At which strain along [001] under uniaxial stress does the density of ScTaO4 (Pnc2) come to 6.715 g/cm³, within 0.004 g/cm³? This is found out here by a series of calculations with PBE, carried out in SIESTA. For this question, the settings at which runs can be carried out are -1.6, -0.8, 0, +0.8 and +1.6 %, and no others.

First, the calculation is run at 0 %, giving 6.738 g/cm³. A value that is too high has been obtained. As stretching a crystal usually lowers its density, the next run is made at +1.6 %. This run yields 6.694 g/cm³.

The next setting is found with a straight line through the last two runs, which meets the target at about +0.84 %. At +0.8 %, the nearest setting available, a value of 6.716 g/cm³ is obtained. The difference from the target, 6.715 g/cm³, is now within the tolerance, so the search can be ended.